Calculations with the unnamed plane-wave code at the PBEsol level are applied to 12 crystals that contain aluminium, one at a time, to find a crystal whose basal-plane phonon-limited resistivity at 300 K is 19.83 μΩ cm within 0.70 μΩ cm.

The table below lists the Drude plasma energy of each candidate, taken from earlier calculations.

| candidate | Drude plasma energy (eV) |
|---|---|
| Al2CuRh3 (P4/mmm) | 4.95 |
| TiAl2Rh (P4/mmm) | 4.80 |
| AlNi (WC type) | 6.18 |
| Al2Cu (P-3m1) | 7.56 |
| ScHfAl (P4/nmm) | 2.80 |
| AlCuAg2 (P3m1) | 7.16 |
| TaAlNiCu (P4mm) | 6.11 |
| Al5Mo (R32) | 4.08 |
| Ti3AlCu2 (P4/mmm) | 4.41 |
| Al3CuPt (P3m1) | 5.38 |
| Mo2AlC (P-6m2) | 4.39 |
| HfAl3 (I4/mmm) | 4.83 |

Earlier results for crystals that contain aluminium point to a common trend: where the Drude plasma energy is higher, the basal-plane phonon-limited resistivity at 300 K is mostly lower. This relation guided the choice of candidates.

1. The search starts with HfAl3, for which the calculation gives 9.64 μΩ cm.
2. Too low a result leads next to Al5Mo, whose Drude plasma energy of 4.08 eV is lower, and the calculation gives 20.09 μΩ cm.

This crystal is therefore the one that was sought, and the search ended there.